**Selecting from crystals that contain gallium by effective hole mass**

Target: an effective hole mass of 0.20 mₑ, within 0.04 mₑ, among 11 crystals that contain gallium. Candidates are run one by one with r2SCAN+rVV10 in VASP.

The table lists the minimum direct gap of every candidate, taken from earlier calculations.

```
candidate,structure,minimum direct gap (eV)
Ga2SeS,P-6m2,1.63
Ga2SeS,R3m,1.75
GaBP2,P3m1,1.33
GaInS2,Cm,2.28
GaIn2N3,Cmcm,0.51
YGa2BN4,P3m1,1.98
Y6ScGaN8,P2/m,0.72
Ga2Ge2O5,P-3m1,1.13
GaInSe3,R3m,0.80
Ga3InS4,P3m1,1.79
Ga2In2AsP3,Pm,0.67
```

Guide for crystals that contain gallium, from earlier results: a larger minimum direct gap mostly comes with a larger effective hole mass.

Ga2Ge2O5 is run first and yields 1.10 mₑ. Above the target. A smaller minimum direct gap is tried with GaIn2N3 (0.51 eV), which gives 0.21 mₑ. This is the crystal the search was for, and no further candidate is checked.